To find the biaxial strain in the (010) plane at which MnZnS2 (Cm) has a volume per atom of 19.400 Å³ (within 0.040 Å³), I did a series of PBEsol runs with VASP 6.6.1. Bear in mind that the only settings available for runs are -2, -1, 0, +1 and +2 %.

Starting at 0 %, I obtained 19.523 Å³. So far the value had come out too high. As stretching a crystal usually gives it more volume, the sensible next step was -2 %, and that run gave 19.117 Å³. A straight line through the last two runs reaches the target at about -0.6 %. The nearest available setting is -1 %, which gave 19.317 Å³. None of the available settings gets within the tolerance. The target of 19.400 Å³ sits between the results for -1 % and 0 %, adjacent settings, and the better of them is -1 % with 19.317 Å³. A linear interpolation suggests the target would be reached at about -0.6 %.

For reference, here are all the runs described above, in the order I did them.

| strain (%) | volume per atom (Å³) |
|---|---|
| 0 | 19.523 |
| -2 | 19.117 |
| -1 | 19.317 |